Screening of crystals that contain oxygen by density

Sought: a crystal among 10 crystals that contain oxygen whose density is 3.69 g/cm³, within 0.10 g/cm³. The density is obtained with r2SCAN in the unnamed code, for one candidate at a time. Known values of the mean atomic mass for the candidates are given in the following table.

```
candidate  structure  mean atomic mass (u)
ZnO         P6_3/mmc                 40.69
MgO          WC type                 20.15
Al3GaO6           R3                 24.67
SiO2           Im-3m                 20.03
SrO         P4_2/mnm                 51.81
Si3SnO8         Cmmm                 27.58
Ti3SiO8           P1                 24.97
SrO        NiAs type                 51.81
HfO2            I4/m                 70.16
Zr3SiO8        P-43m                 35.81
```

Among crystals that contain oxygen, a higher mean atomic mass has mostly been found together with a higher density in earlier results, and the selection was guided accordingly.

For the first candidate, ZnO, a value of 5.97 g/cm³ is found.

The last value lies above the target. Moving to a lower mean atomic mass, SiO2 (20.03 u) is calculated, and 1.68 g/cm³ is obtained.

The straight line through the two latest results indicates a mean atomic mass of about 29.71 u. Among those left, Si3SnO8, at 27.58 u, is nearest. It yields 5.21 g/cm³.

A straight line through the last two results puts the target at a mean atomic mass of about 24.33 u. Of the remaining candidates, Al3GaO6 comes closest with 24.67 u, and it gives 4.67 g/cm³.

A crystal with a lower mean atomic mass is required, as the last value is too high. MgO, whose mean atomic mass is 20.15 u, yields 3.47 g/cm³.

The search is concluded without a match. From the results obtained and the rule used to guide the search, the wanted crystal is expected to have a mean atomic mass between 20.15 u and 24.67 u, but none of the untried candidates falls within this interval. The closest value found was that of MgO, 3.47 g/cm³.